# Finding a chosen effective hole mass among crystals of space group P31m that contain selenium

Here the question is which of 8 crystals of space group P31m that contain selenium gives an effective hole mass of 0.457 mₑ. A deviation of 0.009 mₑ is allowed. The effective hole mass is calculated candidate by candidate, using PBEsol in GPAW. The band gap of every candidate is known from earlier calculations. Here they are.

```
candidate,band gap (eV)
Mg3Hg3Se5S,0.415
Mg6Te5Se,2.286
Cd6SeS5,0.964
Pb6Te3SeS2,0.911
Pb3SeS2,1.084
Zn3Be3Te2Se3S,1.938
Mg6TeSe5,2.411
Mg3Hg3SeS5,0.687
```

The choice is guided by earlier results. In crystals of space group P31m that contain selenium, the band gap and the effective hole mass mostly rise together. A larger band gap points to a larger effective hole mass.

The first candidate is Mg3Hg3Se5S. Its effective hole mass comes out at 0.184 mₑ. The value is too low. The next crystal, Zn3Be3Te2Se3S, has a larger band gap: 1.938 eV. It gives 0.376 mₑ. Too low. The next candidate needs a larger band gap. That is Mg6TeSe5, at 2.411 eV. Its result is 0.543 mₑ. A linear estimate points to a band gap of roughly 2.167 eV. Of the remaining crystals, Mg6Te5Se is closest, with 2.286 eV. The calculation gives 0.460 mₑ. The value lies within the tolerance. The crystal we wanted has been found.